**A crystal with the wanted bulk modulus among crystals that contain beryllium**

The task here is to pick out, from 17 crystals that contain beryllium, one with a bulk modulus of 45.0 GPa to within 5.0 GPa. The bulk modulus is calculated one crystal after another, using PET-OMAD-S in UPET.

For each candidate, the mean nearest-neighbour distance from earlier calculations is as follows.

```
candidate             mean nearest-neighbour distance (Å)
MgBe3Se4 (P-43m)                                     2.29
BeAg2SiS4 (P1)                                       2.19
NaBe2Ge2 (P4/nmm)                                    2.45
Be2CdS3 (I-4m2)                                      2.18
Be2Pb2As3P (R3m)                                     2.38
BeCd3TeSe3 (P3m1)                                    2.50
ZnBeCd4Te4Se2 (P3m1)                                 2.59
ZnBe2Cd4HgSe8 (Cm)                                   2.41
BeSe (zinc blende)                                   2.22
BeNi (CsCl type)                                     2.24
LiBe2Ge2 (P4/nmm)                                    2.38
HfBe5 (P6/mmm)                                       2.23
Be2HgTe2Se (I-4m2)                                   2.43
Be3HgTe4 (P-43m)                                     2.50
TaBeSi (P6_3/mmc)                                    2.30
Be4Te3Se (P-4m2)                                     2.37
BeCdSi2As4 (I-4)                                     2.34
```

Among crystals that contain beryllium, a larger mean nearest-neighbour distance has mostly gone with a lower bulk modulus in earlier results, so the search uses that as a guide.

Starting with ZnBe2Cd4HgSe8, the calculated bulk modulus is 55.3 GPa.

Too high. Going to a larger mean nearest-neighbour distance, I picked Be2HgTe2Se (2.43 Å), which gives 56.9 GPa.

With Be2HgTe2Se, the result moved off target despite its mean nearest-neighbour distance. The search goes on. Since the result is too high, the next candidate should have a larger mean nearest-neighbour distance. NaBe2Ge2, at 2.45 Å, gives 67.6 GPa.

Against the rule of thumb, NaBe2Ge2 moved away from the target. Mean nearest-neighbour distance is a guide, not the whole story. Since the result is too high, I chose a crystal with a larger mean nearest-neighbour distance next, namely BeCd3TeSe3 (2.50 Å), and it gives 52.2 GPa.

Too high. Going to a larger mean nearest-neighbour distance, I picked ZnBeCd4Te4Se2 (2.59 Å), which gives 45.9 GPa.

This crystal fits the target of 45.0 GPa. The search ends here.